## Tuning the mean nearest-neighbour distance of Cu3N (ReO3 type) through the strain along [001] under uniaxial stress

We want to find the strain along [001] under uniaxial stress at which the mean nearest-neighbour distance of Cu3N (ReO3 type) reaches 1.872 Å, within 0.001 Å. To answer this, we run PBEsol calculations in Quantum ESPRESSO 7.5. For this question, results are available only for -3.6, -2.4, -1.2 and 0 %.

Our starting point is 0 %. There the result is 1.882 Å.
The result is too high. Physics helps with the next choice here: stretching a crystal usually moves its atoms apart. Following this, we move to −1.2 %, which gives 1.872 Å.
That lies close enough to the target of 1.872 Å, and the search is complete after two runs.